# Matching a set density within a group of crystals of space group Pm

Goal: a density of 7.48 g/cm³ ± 0.20 g/cm³ among 10 crystals of space group Pm. Candidates are calculated one by one (PBE+D3(BJ), GPAW 26.7.0).

Candidates with their known mean atomic mass:

| candidate | mean atomic mass (u) |
|---|---|
| Zr2TeSeS2 | 75.5 |
| W3MoTe7S | 131.1 |
| TaW3Se6S2 | 105.9 |
| ZrVAs2Cl2 | 60.5 |
| Ti2IBr2Cl3 | 61.1 |
| Mo4Te3Se5 | 96.8 |
| TaNbW2SeS7 | 78.7 |
| W3MoSe6S2 | 98.8 |
| TaNbW2Se3S5 | 86.6 |
| Ga2In6Te3Se5 | 100.4 |

The choice is guided by earlier results for crystals of space group Pm: a higher mean atomic mass mostly means a higher density.

1. W3MoTe7S comes first and yields 9.23 g/cm³.
2. Above the target, so a lower mean atomic mass is needed: TaW3Se6S2, at 105.9 u, gives 9.03 g/cm³.
3. To come down, the search turns to a lower mean atomic mass: TaNbW2Se3S5 (mean atomic mass 86.6 u) yields 7.58 g/cm³.

This matches 7.48 g/cm³ within the tolerance, so this crystal is the one looked for.